We searched 14 crystals that contain lead for one with a shear modulus of 34.5 GPa (within 2.0 GPa). Candidates were calculated one after another with MACE-MPA-0 in MACE 0.3.16.

From earlier calculations we had the following values of volume per atom for the candidates.

```
candidate             volume per atom (Å³)
MgAl4PbO8 (F-43m)                     11.0
FeGePb (Pbcm)                         18.8
Pb3SeS2 (Immm)                        28.3
HfTiPb2O6 (Fm-3m)                     13.4
SnPb5O8 (P4_22_12)                    19.1
Ba2PbBiO6 (C2/m)                      16.8
TaAlPb2O6 (Fm-3m)                     12.5
Mg2In2HgPb (Pm)                       25.4
CaPt3PbO8 (R3m)                       14.3
HfRuPb2O6 (C2/m)                      13.5
ZrNb2Pb3O9 (Pm)                       14.6
RuPbSO2 (P4/mmm)                      16.0
Ta4SnPbC4 (P3m1)                      16.7
Sr2MgNb2PbO9 (P-3m1)                  13.5
```

Among crystals that contain lead, a larger volume per atom had mostly gone with a lower shear modulus in earlier results, and we chose candidates accordingly.

We started with Sr2MgNb2PbO9, which gave 69.1 GPa.

Too high. The next candidate, SnPb5O8, had a larger volume per atom of 19.1 Å³ and came out at 15.3 GPa.

The last two results, on a straight line, pointed to a volume per atom of about 17.1 Å³. Among those left, Ba2PbBiO6 (16.8 Å³) was nearest. Its result was 31.9 GPa.

Following a straight line through the last two points, we aimed for a volume per atom of about 16.4 Å³. The nearest remaining crystal, Ta4SnPbC4 at 16.7 Å³, gave 23.0 GPa.

For Ta4SnPbC4, the value moved away from the target, which showed that the volume per atom was not the only factor. We carried on with the search. Since the result was too low, we chose ZrNb2Pb3O9, with a smaller volume per atom (14.6 Å³). Its result was 35.5 GPa.

This was the crystal we were looking for, so the search ended after five runs.